Here is a search problem. For TiB2 (P6/mmm), at which share of Ti replaced by Sc does the mean nearest-neighbour distance come to 2.051 Å within 0.005 Å? The runs use PBE in ABINIT. Only the settings 0, 33.3, 66.7 and 100 % are open to us, so we work with these.

Run one is at 33.3 % and yields 1.981 Å. The value is below the target, but a single run does not show the direction. A second run at 66.7 % gives 2.006 Å. That step helped but fell short. Going on to 100 % gives 2.053 Å. This meets the target of 2.051 Å within the tolerance, which took three runs in all.